Screening of crystals that contain germanium for minimum direct gap

Calculations with rev-vdW-DF2 in CP2K 2026.2, made for one candidate at a time, are used to identify which of 9 crystals that contain germanium has a minimum direct gap of 0.32 eV, within 0.08 eV.

For each candidate, the mean nearest-neighbour distance is known from earlier calculations and is given here.

```
candidate    structure  mean nearest-neighbour distance (Å)
GeSb2Te3Se         R3m                                2.983
GeSb4Te7         P-3m1                                3.067
GeO2             I-42d                                1.776
Si3Ge             Imm2                                2.378
SiGe3              R3m                                2.446
Ge2TeSe         P2_1/m                                2.690
Ge2Sn2TeSe3         Pm                                2.732
SiGe4             C2/m                                2.447
GeSiC2             R3m                                1.780
```

Previous results show a trend within crystals that contain germanium: a larger mean nearest-neighbour distance mostly goes with a smaller minimum direct gap. The search uses this to choose. For the first candidate, GeO2, the minimum direct gap comes out as 3.80 eV. This is too high, so a crystal with a larger mean nearest-neighbour distance comes next: GeSb4Te7, whose mean nearest-neighbour distance is 3.067 Å. It gives 0.16 eV. From a straight line through the two latest points, a mean nearest-neighbour distance of about 3.010 Å is expected to meet the target. Next comes GeSb2Te3Se, whose mean nearest-neighbour distance of 2.983 Å is the closest available, with a result of 0.46 eV. The search ended without a match. Based on the results gathered and the rule that guided the search, the wanted crystal was expected to have a mean nearest-neighbour distance between 2.983 Å and 3.067 Å, yet none of the untried candidates fell within that range. The closest result was that of GeSb2Te3Se, at 0.46 eV.